The aim is to find, among 10 crystals that contain antimony, one with a bulk modulus of 62.6 GPa, to within 0.7 GPa. Candidates are calculated one after another with r2SCAN+D3(BJ), using VASP. The table below collects the mean nearest-neighbour distance for every candidate, as found in earlier calculations.

```
candidate           mean nearest-neighbour distance (Å)
Sb2TeSe2 (C2/m)                                  2.8449
GaSb (zinc blende)                               2.6414
Mg3Sb2 (P-3m1)                                   2.8606
Al3InSb2As2 (Amm2)                               2.5505
In3Sb2P (Imm2)                                   2.6429
Al3GaSb2As2 (Amm2)                               2.5209
In3SbP2 (P3m1)                                   2.5872
Al4Sb3P (P-43m)                                  2.5112
In3SbAsP (Imm2)                                  2.6382
Ga3SbAsP (Imm2)                                  2.4500
```

To choose among the candidates, we use what earlier results show for crystals that contain antimony: a larger mean nearest-neighbour distance mostly comes with a lower bulk modulus.

First calculated: Sb2TeSe2, giving 31.3 GPa. Below the target. Next is Al4Sb3P, with a mean nearest-neighbour distance of 2.5112 Å, which is smaller. The calculation gives 64.5 GPa. A linear estimate through the last two points gives a mean nearest-neighbour distance of about 2.5303 Å. The remaining crystal closest to that is Al3GaSb2As2, at 2.5209 Å. It comes out at 65.9 GPa. Against expectation, the result for Al3GaSb2As2 is further off. So more than the mean nearest-neighbour distance matters, and we keep searching. Since the value lies above the target, we take Al3InSb2As2, whose mean nearest-neighbour distance is larger at 2.5505 Å. Its result is 62.6 GPa. Since this lies within the tolerance, the search ends with this crystal.